Screening of crystals of two elements by transverse speed of sound

A crystal with a transverse speed of sound of 3.59 km/s (tolerance 0.10 km/s) is sought among 17 crystals of two elements. Each candidate is calculated in turn, using revTPSS in VASP 6.6.1.

The mean nearest-neighbour distance of each candidate, taken from earlier calculations, is listed below.

| candidate | mean nearest-neighbour distance (Å) |
|---|---|
| Si3Sn (P-4m2) | 2.44 |
| InAs (zinc blende) | 2.65 |
| Ge3As4 (P-43m) | 2.48 |
| Si3Ge (P-4m2) | 2.37 |
| ScSb (rock salt) | 2.92 |
| BeNi (CsCl type) | 2.24 |
| PbTe (rock salt) | 3.24 |
| CuI (zinc blende) | 2.59 |
| HfN (rock salt) | 2.26 |
| RbF (rock salt) | 2.85 |
| Sn3As4 (P-43m) | 2.66 |
| AlNi (CsCl type) | 2.48 |
| CsF (rock salt) | 3.02 |
| ScBi (rock salt) | 2.99 |
| NbMo (CsCl type) | 2.78 |
| ScN (rock salt) | 2.26 |
| ZrN (rock salt) | 2.29 |

The selection was guided by earlier results for crystals of two elements, according to which those with a larger mean nearest-neighbour distance mostly have a lower transverse speed of sound.

The search begins with PbTe, which gives 1.76 km/s.

The value falls short of the target. A smaller mean nearest-neighbour distance is chosen, that of NbMo (2.78 Å), giving 3.12 km/s.

From a straight line through the latest two points, a mean nearest-neighbour distance of about 2.62 Å is expected. InAs (2.65 Å) is calculated next: 2.13 km/s.

The result for InAs moved away from the target, against the rule of thumb. The mean nearest-neighbour distance is therefore not all that counts. The search is continued. To raise the value, ZrN is calculated (mean nearest-neighbour distance 2.29 Å, smaller): 4.61 km/s.

By the linear estimate, the mean nearest-neighbour distance should be about 2.44 Å. Nearest among the remaining crystals: Si3Sn, 2.44 Å, giving 3.57 km/s.

With this result the search ends, since this crystal is the one being looked for.